The question here is at which strain along the line at right angles to a shortest lattice vector under uniaxial stress the mean nearest-neighbour distance of Mo2Se3S (single layer) reaches 2.4839 Å, to within 0.0005 Å. We answer it with PBE calculations in CP2K 2026.2. Only the settings -1, 0, +1 and +2 % are available for runs.

The first run, at 0 %, gives 2.4892 Å.

The value so far is too high. Since stretching a crystal usually moves its atoms apart, the next run moves to −1 %, which gives 2.4840 Å.

The result lies within the tolerance, which ends the search after two runs.